Searching crystals that contain molybdenum for a target elastic constant C11

The goal is an elastic constant C11 of 234.50 GPa, within 3.00 GPa, among 12 crystals that contain molybdenum. Each candidate is calculated in turn, using PBE+D3(BJ) in GPAW 26.7.0. Known values of the mean nearest-neighbour distance, taken from earlier calculations, are given for all candidates in the table.

```
candidate   structure  mean nearest-neighbour distance (Å)
MoTeS          P6_3mc                               2.5133
Mo3SnS8         P-6m2                               2.4470
MoAsBr            R3m                               2.5657
MoSeS           P-3m1                               2.4437
Mo4Te3Se4S       P3m1                               2.5566
MoTeSe         P6_3mc                               2.5927
HfMoS4          P-6m2                               2.4778
WMoTe2Se2       P-6m2                               2.6235
MoS2              R3m                               2.3993
WMo3S8          P-6m2                               2.4014
MoSeS          P6_3mc                               2.4436
MoTeSe          P-6m2                               2.6211
```

Earlier results for crystals that contain molybdenum show that those with a larger mean nearest-neighbour distance mostly have a lower elastic constant C11. This guides the choice of candidates.

First up is Mo4Te3Se4S: 170.65 GPa. The value lies below the target. Next is MoS2, whose mean nearest-neighbour distance of 2.3993 Å is smaller, and it gives 233.10 GPa. This crystal is the one sought, so the search ends after two runs.